Calculations with PBEsol in Quantum ESPRESSO 7.5 seek the pressure at which the Grüneisen parameter of NbC (rock salt) equals 1.91, within 0.01. Runs can be made at 0, 2.5, 5 and 7.5 GPa only.

A first calculation at 7.5 GPa yields 1.83.

A result that is too low at an extreme setting leaves settings on one side only. The search therefore continued with 5 GPa. This run gave 1.87.

A linear estimate from the last two runs puts the target near 2.5 GPa. The closest setting is 2.5 GPa, which gives 1.90.

The target is reached at 2.5 GPa, with 1.90.

The table below lists all runs described above, in the order in which they were made.

\begin{tabular}{lr}
\hline
pressure (GPa) & Grüneisen parameter at 300 K \\
\hline
7.5 & 1.83 \\
5 & 1.87 \\
2.5 & 1.90 \\
\hline
\end{tabular}